For MgO (rock salt), the uniaxial strain along z giving an energy above the undeformed crystal of 5.1 meV/atom (within 0.4 meV/atom) is determined by a series of r2SCAN runs in the unnamed plane-wave code. No settings other than +0.5, +1.5, +2, +2.5 and +3 % were considered in the runs.

At +2 %, the first run yields 3.3 meV/atom.

It is known that the energy rises as the crystal is deformed further. As the current value is too low, +3 % is run next and gives 7.2 meV/atom.

As the target falls between the values obtained at +2 % and +3 %, +2.5 % is chosen next, lying between them. The result is 5.1 meV/atom.

This result lies within the tolerance, so no further runs are made.